## Selection from crystals of space group R-3c on the basis of mean nearest-neighbour distance

The aim was to find which of 12 crystals of space group R-3c has a mean nearest-neighbour distance of 2.3233 Å to within 0.0700 Å. Candidates were calculated one after another with SIESTA 5.4.2 at the PBE level. Values of the mean atomic mass, available for all candidates beforehand, are collected below.

| candidate | mean atomic mass (u) |
|---|---|
| K6Br4O | 52 |
| Cu5W | 84 |
| Cs4PbBr6 | 111 |
| NaNO3 | 17 |
| Cs6Br4O | 103 |
| Rb6Br4O | 77 |
| CuBiO3 | 64 |
| Zr3C | 71 |
| FeCO3 | 23 |
| Zr3S | 76 |
| CuAu2Sn3 | 136 |
| TaCu5 | 83 |

The choice of the next candidate was based on earlier results for crystals of space group R-3c, according to which a higher mean atomic mass is mostly accompanied by a larger mean nearest-neighbour distance.

For TaCu5, the first candidate, the mean nearest-neighbour distance was calculated as 2.5758 Å.

Since the value exceeded the target, Zr3C, with a lower mean atomic mass of 71 u, was calculated next, yielding 2.3095 Å.

With this value, the crystal sought was found, and no further candidates were examined.